Which of 13 crystals that contain aluminium has a degree of spin polarisation near the Fermi level of 98.0 %, within 3.0 %? To answer this, candidates are calculated one after another with LDA in the unnamed code. For each candidate, the volume per atom was already available from earlier calculations:

| candidate | structure | volume per atom (Å³) |
|---|---|---|
| Al3Fe5 | Cmmm | 10.787 |
| TiAlO3 | R3c | 9.198 |
| AlFe3 | Fm-3m | 10.839 |
| AlFe7 | I4/mmm | 10.563 |
| AlFe2BiO6 | R3 | 10.158 |
| VAlO3 | R3c | 8.974 |
| MnAlNiIr | Pmmm | 12.361 |
| MnAlCo2 | Heusler | 10.767 |
| AlCo2Mo | Heusler | 11.933 |
| MnAl | CsCl type | 11.951 |
| AlFe2Mo | Heusler | 11.770 |
| TiAl2BiO6 | P4/mmm | 9.635 |
| MnAlNiAu | Pmmm | 12.890 |

The choice was guided by earlier results for crystals that contain aluminium, among which those with a larger volume per atom mostly have a lower degree of spin polarisation near the Fermi level.

The first candidate is AlFe2BiO6, and its degree of spin polarisation near the Fermi level comes out as 94.5 %.

Too low, so a crystal with a smaller volume per atom is tried: TiAl2BiO6, at 9.635 Å³, which gives 97.2 %.

This crystal meets the target within the tolerance, which ended the search after two runs.